### Tuning the in-plane stress of Si (R-3) by biaxial strain in the (0001) plane

For Si (R-3), the in-plane stress should reach 3.91 GPa, give or take 0.40 GPa. The setting varied is the biaxial strain in the (0001) plane, and each run uses SCC-DFTB in DFTB+. Runs are available only at the following settings: -2, -1, +1 and +2 %.

The first run, at −2 %, gives −4.33 GPa. The value so far is too low. Since more stretching needs more tensile stress, the next setting to try is −1 %, and it gives −2.12 GPa. A linear estimate based on the last two runs suggests +1.7 %. Since +2 % is the nearest setting available, that is where the next run goes. It gives 3.96 GPa. That is within the tolerance of the target, so the search ends after three runs in total.